Which of 10 sheets that contain tellurium comes to an electron affinity of 3.96 eV, within 0.03 eV, was determined through successive PBE calculations in GPAW, one candidate per run. Before the calculations, the structures were relaxed with rev-vdW-DF2. The table below lists the candidates together with their band gap, taken from earlier calculations.

```json
[
  {"candidate": "PbSb2Te4", "form": "parallel, Te over Te", "band gap (eV)": 0.618},
  {"candidate": "CdPTe3", "form": "2 layers", "band gap (eV)": 0.611},
  {"candidate": "VTe2", "form": "single layer", "band gap (eV)": 0.242},
  {"candidate": "SnBiSbTe4", "form": "2 layers", "band gap (eV)": 0.428},
  {"candidate": "WTe2", "form": "4 layers", "band gap (eV)": 0.919},
  {"candidate": "GeSnSb4Te8", "form": "single layer", "band gap (eV)": 0.609},
  {"candidate": "Sb4Te3Se3", "form": "single layer", "band gap (eV)": 0.652},
  {"candidate": "WMoTe4", "form": "single layer", "band gap (eV)": 1.109},
  {"candidate": "GeBi2Te4", "form": "parallel, Te over a deeper Te", "band gap (eV)": 0.696},
  {"candidate": "SnSb2Te4", "form": "parallel, Te over a deeper Te", "band gap (eV)": 0.346}
]
```

Among sheets that contain tellurium, a larger band gap has in earlier results mostly gone with a smaller electron affinity, which served as a guide in choosing the next candidate.

A calculation for PbSb2Te4, the first candidate, yields 4.31 eV. Since the value exceeds the target, the next candidate is WTe2, whose band gap is larger at 0.919 eV. Its result is 3.51 eV. A linear estimate from the two latest results places the target near a band gap of 0.750 eV. The nearest remaining crystal is GeBi2Te4 (0.696 eV), which yields 3.94 eV. This crystal is therefore the one that was sought, and the search ended there.